## Finding a crystal with a target formation energy among crystals of space group I4/mmm

Which of 13 crystals of space group I4/mmm has a formation energy of -0.45 eV/atom, within 0.08 eV/atom? To answer this, we run PBEsol calculations in VASP, one candidate at a time. The following table gives the mean atomic mass for each candidate, which is known before the search.

```json
[
  {"candidate": "Cu5Br4F", "mean atomic mass (u)": 65.6},
  {"candidate": "Mg4CdO5", "mean atomic mass (u)": 29.0},
  {"candidate": "Fe2CoNi", "mean atomic mass (u)": 57.3},
  {"candidate": "Mg3SeS2", "mean atomic mass (u)": 36.0},
  {"candidate": "Ba2PdPbO4", "mean atomic mass (u)": 81.5},
  {"candidate": "Sn5Te3S2", "mean atomic mass (u)": 104.0},
  {"candidate": "Hf4P4C", "mean atomic mass (u)": 94.4},
  {"candidate": "VRh2Sn", "mean atomic mass (u)": 93.9},
  {"candidate": "Ag4Hg4Pd", "mean atomic mass (u)": 148.9},
  {"candidate": "K2SrSb2O7", "mean atomic mass (u)": 43.4},
  {"candidate": "PtRh3", "mean atomic mass (u)": 126.0},
  {"candidate": "Al4Ag", "mean atomic mass (u)": 43.2},
  {"candidate": "Sc4AlN5", "mean atomic mass (u)": 27.7}
]
```

For crystals of space group I4/mmm, earlier results link a higher mean atomic mass to a higher formation energy in most cases, and this guides the choice.

For the first candidate, Ba2PdPbO4, we obtain -1.80 eV/atom. The value falls short of the target. We therefore try Ag4Hg4Pd, which has a higher mean atomic mass of 148.9 u, and obtain -0.03 eV/atom. From a linear estimate based on the last two results, we expect the target near a mean atomic mass of 132.9 u. The nearest remaining candidate is PtRh3, at 126.0 u, which yields -0.02 eV/atom. Instead of approaching the target, the result for PtRh3 moves away from it. So the mean atomic mass is only part of the picture, and we carry on. To bring the result down, we look for a crystal with a lower mean atomic mass. Sn5Te3S2, at 104.0 u, gives -0.31 eV/atom. We fit a straight line to the last two results and obtain a mean atomic mass of about 93.4 u for the target. The closest remaining candidate, VRh2Sn with 93.9 u, gives -0.43 eV/atom. That is close enough to -0.45 eV/atom, and the search ends with this crystal.